**Lattice parameter c of SnGeSiC (P3m1) as a function of pressure**

At which pressure does the lattice parameter c of SnGeSiC (P3m1) reach 15.07 Å, to within 0.01 Å? Calculations with rev-vdW-DF2 in VASP answer this. Calculations are limited to 0, 1, 2 and 3 GPa.

The search begins at 0 GPa, which gives 15.18 Å.
1 GPa is tried next because the value so far is too high and pressure usually shortens the lattice parameters. The result is 15.07 Å.
This lies close enough to the target of 15.07 Å, and the search stops after two runs.